Crystals that contain chlorine: looking for a given bulk modulus

The task is to find which of 14 crystals that contain chlorine has a bulk modulus of 16.0 GPa, within 2.0 GPa. We calculate the bulk modulus for one candidate at a time with PET-OMat-S in UPET. The table below lists the formation energy of each candidate, taken from earlier calculations.

| candidate | formation energy (eV/atom) |
|---|---|
| Sr2PCl (R-3m) | -1.7544 |
| Li3AuCl4 (I4/mmm) | -1.4423 |
| Sr4H4Br3Cl (I4mm) | -1.5154 |
| Li6MnCl8 (Fm-3m) | -1.8317 |
| Sr4H4BrCl3 (I4mm) | -1.6101 |
| NiAgAsCl (R3m) | -0.2158 |
| NaCl (rock salt) | -1.9552 |
| Na3LiBrCl3 (R3m) | -1.8339 |
| Cs3SbAsCl9 (P3m1) | -1.5656 |
| BaHfCCl (R3m) | -0.8637 |
| MnCrTl2Cl6 (P4/mmm) | -1.1918 |
| CdSnPbCl6 (P312) | -1.2287 |
| Hf4Si4P2ICl (I4mm) | -0.7003 |
| NaAuCl2 (P4/mmm) | -0.9596 |

Within crystals that contain chlorine, earlier results link the two properties. Crystals with a higher formation energy mostly have a higher bulk modulus, and we pick the next candidate with this in mind.

1. Our first candidate, Sr2PCl, gives a bulk modulus of 29.5 GPa.
2. Since the result is too high, the next candidate should have a lower formation energy. We take Na3LiBrCl3 (-1.8339 eV/atom) and get 17.3 GPa.

With this result, the crystal we were after has been found.